Finding a crystal with a given volume per atom among crystals of space group R3m

Goal: among 11 crystals of space group R3m, find one whose volume per atom is 32.4 Å³ within 0.9 Å³. Method: PBEsol calculations in CP2K 2026.2, one candidate after another.

For every candidate, the mean atomic mass is already known. It is listed in the table below.

```
candidate    mean atomic mass (u)
Ga2CdO4                     45.12
Hf2Mo2C3N                   74.87
Y2Sc2AlN5                   36.47
Zr2Si3Ge3C2                 50.86
Si3Ge3Pb2C2                 74.06
Hg5Te4Se                   159.23
HfSiC2                      57.65
HfTi2Nb2N5                  53.01
Sc2B3N5                     19.24
ZrHfPb2O6                   78.01
InAlSb2                     96.33
```

Earlier results for crystals of space group R3m show that those with a higher mean atomic mass mostly have a larger volume per atom. This rule guides the choice of the next candidate.

First, ZrHfPb2O6 is calculated. The result is a volume per atom of 14.4 Å³.

This is too low, so the next candidate should have a higher mean atomic mass. We take Hg5Te4Se, whose mean atomic mass is 159.23 u. It gives 34.4 Å³.

This is too high, so the next candidate should have a lower mean atomic mass. We take InAlSb2, whose mean atomic mass is 96.33 u. It gives 32.8 Å³.

The result lies within the tolerance around the target, which makes this crystal the answer to the search.